Screening crystals with the zinc-blende structure for a target band gap

The question is which of 14 crystals with the zinc-blende structure has a band gap of 3.65 eV, within 0.20 eV. I calculate the band gap with r2SCANh in VASP, one candidate at a time.

The table below gives the known mean atomic mass of each candidate.

\begin{tabular}{lr}
\hline
candidate & mean atomic mass (u) \\
\hline
GaSb & 95.7 \\
BeSe & 44.0 \\
ZnS & 48.7 \\
CdSe & 95.7 \\
BeTe & 68.3 \\
RbBr & 82.7 \\
ZnSe & 72.2 \\
CaSe & 59.5 \\
CdTe & 120.0 \\
KBr & 59.5 \\
BAs & 42.9 \\
SrO & 51.8 \\
KCl & 37.3 \\
PbSe & 143.1 \\
\hline
\end{tabular}

Earlier results for crystals with the zinc-blende structure show that those with a higher mean atomic mass mostly have a smaller band gap. This relation guides the choice among the candidates. Starting with ZnSe, I obtain a band gap of 2.51 eV. Below the target, so next comes SrO, whose mean atomic mass is lower at 51.8 u. It gives 3.64 eV. This is the crystal I was looking for, so the search ends here.